Among 10 films with (110) faces, we looked for a crystal with a maximum atomic spin moment of 3.194 μB, within 0.100 μB. Each candidate was calculated separately with PBEsol in VASP. The calculations started from crystal structures that had been relaxed with PBE.

Earlier calculations had given the density of states near the Fermi level for every candidate. The values were as follows.

| candidate | crystal structure | film | DOS within 0.2 eV of the Fermi level (states/eV per atom) |
|---|---|---|---|
| Ni2PdPt(110) | Pmmm | 8.7 Å | 1.69 |
| TiVGe4(110) | F222 | 8.6 Å | 0.63 |
| MnAl2Cu(110) | P4/mmm | 8.0 Å | 0.58 |
| BeFeNi2(110) | P4/mmm | 7.2 Å | 0.78 |
| CoNiPt2(110) | Pmmm | 8.7 Å | 1.27 |
| Fe3Ni2(110) | I4/mmm | 7.1 Å | 1.07 |
| ZrCrRu2(110) | P4/mmm | 8.9 Å | 1.31 |
| RuMo(110) | CsCl type | 6.6 Å | 1.57 |
| Fe(110) | – | 10 Å, Fe at the surface | 1.15 |
| MnNiSb(110) | half-Heusler | 10.4 Å | 0.37 |

Among films with (110) faces, earlier results indicated that the maximum atomic spin moment was mostly smaller where the density of states near the Fermi level was higher. The search was guided by this.

1. First, TiVGe4(110) was calculated, giving a maximum atomic spin moment of 1.451 μB.
2. The result was below the target, and we moved to a lower density of states near the Fermi level with MnNiSb(110) (0.37 states/eV per atom), which gave 3.802 μB.
3. A straight line through the last two results put the target at a density of states near the Fermi level of about 0.44 states/eV per atom. Of the candidates left, MnAl2Cu(110) came nearest, at 0.58 states/eV per atom, and it gave 3.060 μB.

The search was closed after three runs without a result. Judging by the computed values and the rule used to choose candidates, the wanted density of states near the Fermi level lay between 0.37 states/eV per atom and 0.58 states/eV per atom. None of the untried candidates had a density of states near the Fermi level in that interval. MnAl2Cu(110)'s value of 3.060 μB was the closest one reached.